The question is which of 12 crystals of four elements has a band gap of 2.572 eV, within 0.100 eV. I answer it by calculating the candidates one after another with PBE in GPAW 26.7.0.

The table below gives the formation energy of each candidate, as known from earlier calculations.

| candidate | formation energy (eV/atom) |
|---|---|
| HfSi2SnO8 (P-1) | −2.423 |
| CaPtB2O6 (R-3) | −2.030 |
| TiAlWMo (F-43m) | −0.118 |
| Ta2NbMoO8 (P-1) | −2.402 |
| CaCuSO (Pmmm) | −1.174 |
| YScAl2N4 (P4mm) | −1.290 |
| HfTi2TaN4 (P2/m) | −1.481 |
| Ca4SeCI2 (C2/m) | −1.156 |
| Cs3BiSbI9 (P3m1) | −1.084 |
| Sr2HfSnO6 (Fm-3m) | −2.749 |
| Ba2Sn3PbO9 (P4/mmm) | −1.888 |
| ScInGe2O7 (C2) | −2.048 |

I used a trend from earlier results for crystals of four elements. Those with a higher formation energy mostly have a smaller band gap.

1. Starting with Ba2Sn3PbO9, I get 0.691 eV for the band gap.
2. Since the result is too low, I moved to HfSi2SnO8, whose formation energy is lower at −2.423 eV/atom. The result is 2.599 eV.

This crystal meets the target of 2.572 eV, and I stopped the search here.